We searched for the shear strain between [001] and [110] that brought the mean nearest-neighbour distance of Nb15In (Pm-3m) to 2.8227 Å, within 0.0020 Å, using r2SCAN calculations performed with VASP. The grid of settings comprised 0, +1.5, +3 and +4.5 % only.

Starting at 0 %, we obtained 2.8327 Å. The starting run was made at the end of the available range, and its value was too high. Only settings on one side were left, and +1.5 % was tried next. It gave 2.8226 Å.

With this result inside the tolerance, the search ended. An interpolation of the results indicated that exactly 2.8227 Å would be obtained at roughly +1.49 %.